Finding a given ionisation energy among films that contain zirconium

The target is an ionisation energy of 7.571 eV, within 0.100 eV. The candidates are 13 films that contain zirconium. They are calculated one after the other with PBE in VASP. The geometries used here were relaxed with PBEsol first.

Earlier calculations give the band gap for each candidate. The values are listed below.

```
candidate,crystal structure,film,band gap (eV)
Ca2ZrGeB2P2(100),–,"8 Å, Zr at the surface",0.3
Zr2SO3(100),–,"10 Å, S at the surface",1.4
ZrHfSe2O2(010),–,"7 Å, Se at the surface",0.2
ZrHfSe4(100),I-4m2,10.5 Å,0.5
ZrSi3O8(100),Cmmm,9.1 Å,2.0
ZrGeO4(001),I4_1/a,7.9 Å,4.0
Zr4As4C(100),I4/mmm,9.3 Å,0.3
ZrGeTe4(110),Cmc2_1,11.5 Å,0.5
ZrHfS4(010),P2_1/m,7.5 Å,1.2
ZrHfO4(010),Pc,5.2 Å,4.0
Zr2SeO3(100),–,"10 Å, Se at the surface",0.7
ZrTiO4(100),Pmn2_1,5.8 Å,4.1
ZrS2(001),P2_1/c,15.6 Å,0.9
```

Earlier results for films that contain zirconium show that a larger band gap mostly goes with a higher ionisation energy. This guides the choice among these candidates. The first candidate is ZrHfSe2O2(010). Its ionisation energy comes out at 4.420 eV. The result is below the target, so we pick a crystal with a larger band gap. This is ZrHfO4(010), with 4.0 eV. It yields 7.290 eV. The value falls short. A larger band gap should help, so ZrTiO4(100) (4.1 eV) is next. It gives 7.507 eV. Its result meets the target of 7.571 eV. This crystal is the answer.